PBEsol calculations in the unnamed code are used to find the biaxial strain in the (0001) plane at which Si2Ge3Sn (P3m1) has a mean nearest-neighbour distance of 2.431 Å, to within 0.001 Å. The available settings are 0, +1, +2 and +3 %, and no runs can be made at other values.

The first run, at +3 %, gives 2.451 Å. The value so far is too high. Since stretching a crystal usually moves its atoms apart, the next setting is +1 %, which gives 2.438 Å. On a straight line through the last two runs, the target falls at about −0.1 %. The run at 0 %, closest to that, gives 2.431 Å. This meets the target within the tolerance, and no further runs are needed.